The maximum zone-centre phonon frequency without LO shift of B2AsN (P-4m2) depends on the pressure. We look for the pressure that gives 849.55 cm⁻¹, within 1.00 cm⁻¹. For this we run PBEsol calculations in the unnamed plane-wave code. Settings in between cannot be run. The allowed settings are 0, 2, 4 and 8 GPa.

At 0 GPa, the first run gives 837.05 cm⁻¹.

The first run was made at an extreme setting. Its result was too low. That leaves only the settings on one side. The next choice is 2 GPa, which gives 843.49 cm⁻¹.

By a straight line through the last two points, the target lies at about 3.9 GPa. We run at 4 GPa, the nearest setting. This gives 849.58 cm⁻¹.

The tolerance is met. The search took three runs in total.